Finding the pressure that gives ZrMoCN (R3m) a target mean nearest-neighbour distance

We want to find the pressure that brings the mean nearest-neighbour distance of ZrMoCN (R3m) to 2.1737 Å, give or take 0.0010 Å, using PBEsol in VASP. Runs can be done at 0, 3, 6 and 12 GPa, but not at any setting in between or beyond.

The search begins at 0 GPa, with a result of 2.1995 Å.

Physics helps here: pressure usually brings the atoms closer together. As the current value is too high, we move to 6 GPa. The result is 2.1869 Å.

A straight line through the last two runs reaches the target at about 12.3 GPa. The nearest available setting is 12 GPa, which gives 2.1743 Å.

That falls close enough to 2.1737 Å, and the search is done.

For reference, here are all the runs in the order they were carried out.

```
pressure (GPa)	mean nearest-neighbour distance (Å)
0	2.1995
6	2.1869
12	2.1743
```